The aim was to find, among 11 crystals that contain oxygen, one whose effective electron mass is 0.38 mₑ to within 0.02 mₑ, calculating candidates one after another with LDA in GPAW. From earlier calculations, the candidates have the following values of minimum direct gap.

```
candidate  structure  minimum direct gap (eV)
GaBiSeO6        P312                      1.6
BiBrO         P4/nmm                      2.2
NaInO2          R-3m                      2.3
LaYO3             Cm                      3.6
BiIO          P4/nmm                      1.8
ZrO2        fluorite                      3.8
YCuS2O8         Amm2                      2.4
Mg2TiSnO6       Pmm2                      2.4
ZrGeO4          Cmmm                      1.4
ZrSiO4          Amm2                      4.8
CaZn2O3         P3m1                      1.2
```

For crystals that contain oxygen, earlier results show a larger effective electron mass mostly where the minimum direct gap is larger, so this trend guides the search.

1. The search began with CaZn2O3, with a result of 0.23 mₑ.
2. As this falls short of the target, we moved to GaBiSeO6, a crystal with a larger minimum direct gap (1.6 eV), which gives 0.76 mₑ.
3. A straight line through the last two results puts the target at a minimum direct gap of about 1.3 eV. Of the remaining candidates, ZrGeO4 (1.4 eV) comes nearest, and it gives 0.38 mₑ.

The target, 0.38 mₑ, is thus matched within the tolerance, and the search ends with this crystal after three runs.